**Density of Rh3Te4 (C2/m) as a function of share of Rh replaced by Ni**

This section describes a search for the share of Rh replaced by Ni that brings the density of Rh3Te4 (C2/m) to 8.077 g/cm³, within 0.040 g/cm³. All runs use MACE-MPA-0 in MACE. Runs can be carried out at 0, 33.3, 66.7 and 100 % only.

A first calculation is carried out at 33.3 %. It gives 8.321 g/cm³. The target has been exceeded. A second point is needed to determine the direction, so a run at 0 % follows, giving 8.547 g/cm³. The straight line through the two latest results crosses the target at about 69 %. Accordingly, the next run is made at 66.7 %, the closest available setting. It gives 8.077 g/cm³. This result is within the tolerance, and the search ends after three runs.